**Band gap as a selection criterion for crystals of space group R-3c**

Among 12 crystals of space group R-3c, the one with a band gap of 3.308 eV, within 0.200 eV, is sought. The band gap is calculated with r2SCAN in VASP 6.6.1 for one candidate at a time.

Earlier calculations provide the formation energy for each candidate. These values are collected below.

| candidate | formation energy (eV/atom) |
|---|---|
| ZnSiO3 | -2.154 |
| LuYO3 | -3.724 |
| CdSeO3 | -0.574 |
| KBe2BO3F2 | -3.070 |
| Fe2S3 | -0.365 |
| Co3C | 0.196 |
| LaScO3 | -3.863 |
| Fe2O3 | -1.545 |
| LaLuO3 | -3.789 |
| LaAuO3 | -1.838 |
| Fe2Se3 | -0.140 |
| Ga2O3 | -2.098 |

In earlier results for crystals of space group R-3c, the band gap is mostly smaller when the formation energy is higher. The selection of candidates is based on this. The calculation of CdSeO3 is carried out first and gives 0.000 eV. A lower formation energy is sought in the next candidate because the last result lies below the target. This leads to ZnSiO3, with -2.154 eV/atom, which gives 3.209 eV. This crystal is therefore accepted as the one looked for, and the search is concluded.